This search finds the biaxial strain in the (0001) plane that brings the volume per atom of Zn4CdTeS4 (R3m) to 22.062 Å³, with a tolerance of 0.060 Å³. All runs were done with PET-OMAD-S in UPET 0.3.1. Only the settings -2, -1, 0, +1 and +2 % can be used here, so any value in between has to be judged from these runs.

We start at -1 %. This gives 21.674 Å³. The current value is too low, and stretching a crystal usually gives it more volume. This points to 0 % as the next setting. The run gives 21.951 Å³.

We moved toward the target but did not reach it, so we continue to +2 %. The result is 22.553 Å³. The runs at 0 % and +2 % fall on either side of the target. The next run, at +1 % between them, yields 22.249 Å³. Neither 0 % nor +1 % gives a result within the tolerance, although the target of 22.062 Å³ falls between them and no setting lies in between. The nearer one is 0 %, with 21.951 Å³. Linear interpolation suggests the target would be reached at about +0.4 %.